Calculations with PET-OMat-S in UPET 0.3.1 show at which strain along [001] under uniaxial stress the volume per atom of Ge2Sn2Te3Se (Cm) comes to 29.78 Å³, within 0.01 Å³. The available settings are -1.6, -0.8, 0, +0.8 and +1.6 %. No others can be used.

The first run, at 0 %, gives 29.71 Å³.

The value so far is too low. It is known that stretching a crystal usually gives it more volume. The next run therefore used +0.8 % and gave 29.78 Å³.

This is close enough to the target of 29.78 Å³. The search stops here.